### Searching crystals of three elements for a given mean nearest-neighbour distance

The mean nearest-neighbour distance is to be 2.141 Å, within 0.040 Å, for one of 11 crystals of three elements. Candidates are calculated singly with PBE, using VASP. Each candidate's mean atomic mass is already available and is listed here.

\begin{tabular}{lrr}
\hline
candidate & structure & mean atomic mass (u) \\
\hline
RbAgCl2 & P-3m1 & 66.1 \\
Lu3InN & Pm-3m & 130.7 \\
V3Cd8Pd & P4/mmm & 96.5 \\
Co2NiPd & P-6m2 & 70.7 \\
WMo3N2 & Imm2 & 83.3 \\
GaB3As4 & R3m & 50.2 \\
Hg4Se3S & Cm & 133.9 \\
LiCrO2 & C2/m & 22.7 \\
Zn3Te2Se & I-4m2 & 88.4 \\
Al3BiO6 & Cm & 38.6 \\
Cu2AgSn & P3m1 & 88.4 \\
\hline
\end{tabular}

Among crystals of three elements, a higher mean atomic mass has mostly gone with a larger mean nearest-neighbour distance in earlier results, and we use this to choose. First, Zn3Te2Se: 2.594 Å. Too high. We therefore take Al3BiO6, whose mean atomic mass is lower (38.6 u), and obtain 1.878 Å. Linearly, the target corresponds to a mean atomic mass of about 56.9 u. Among the remaining crystals, GaB3As4, with 50.2 u, is nearest. It gives 2.126 Å. That is close enough to the target, so this crystal is the answer.